### Finding the right strain along [0001] under uniaxial stress for a chosen band gap in InP (wurtzite)

We look for the strain along [0001] under uniaxial stress that gives InP (wurtzite) a band gap of 1.081 eV, within 0.020 eV. Each run is a G0W0@LDA calculation in ABINIT 10.8.3. These calculations start from structures that were already relaxed with PBEsol. Runs were possible at a fixed set of settings only. These were 0, +1.2, +2.4 and +3.6 %.

We start at 0 %. The result is 1.281 eV. A value that is too high at an end of the range leaves just one direction to go. So the search moves to +2.4 %. This run gives 1.074 eV. This is close enough to the target of 1.081 eV. The search stops after two runs. Exactly 1.081 eV would lie near +2.32 %, if we interpolate between the runs.